Which of 8 crystals of space group P-43m that contain oxygen has a Grüneisen parameter of 0.881, within 0.007? To answer this, PBEsol calculations are run in VASP 6.6.1 on one candidate after another.

The following table collects the Debye temperature of every candidate, taken from earlier calculations.

| candidate | elastic Debye temperature (K) |
|---|---|
| Zn4Te3O | 205.6 |
| Zn4SO3 | 376.8 |
| MgZn3O4 | 418.5 |
| Zn4TeO3 | 290.7 |
| Zn4S3O | 359.4 |
| Zn4Se3O | 285.0 |
| Zn4SeO3 | 336.4 |
| Mg3ZnO4 | 518.3 |

Among crystals of space group P-43m that contain oxygen, earlier results show that those with a higher Debye temperature mostly have a smaller Grüneisen parameter. This trend guided the choice of candidates.

The first candidate is Zn4SO3, and its Grüneisen parameter comes out as 0.750.

With the result too low, Zn4Se3O is chosen next for its lower Debye temperature of 285.0 K. It gives 0.883.

Since this lies within the tolerance, the crystal in question is the one sought, and the search stops after two runs.